For Zr2CoNiSi4 (Pm), the biaxial strain in the (001) plane is to be found at which the density equals 5.747 g/cm³ within 0.008 g/cm³. Runs are made with CHGNet 0.3.0 in the chgnet package. The available settings are restricted to -0.75, 0, +0.75 and +1.5 %.

The first run, at +1.5 %, gives 5.663 g/cm³.
So far the value is too low. It is known that stretching a crystal usually lowers its density, and the search is therefore moved to +0.75 %, where 5.695 g/cm³ results.
On a straight line through the last two results the target lies near -0.47 %. This is approximated by -0.75 %, which gives 5.768 g/cm³.
A straight line through the last two runs reaches the target at about -0.32 %. The nearest available setting, 0 %, gives 5.729 g/cm³.
The results for -0.75 % and 0 %, two adjacent settings, bracket the target of 5.747 g/cm³, yet neither lies within the tolerance, so no setting can be given. Of the two, 0 % comes closest, with 5.729 g/cm³. The target is reached at about -0.35 % when a straight line is drawn between the two results.

A complete record of the runs, arranged in the order of execution, is given in the table below.

| strain (%) | density (g/cm³) |
|---|---|
| 1.5 | 5.663 |
| 0.75 | 5.695 |
| -0.75 | 5.768 |
| 0 | 5.729 |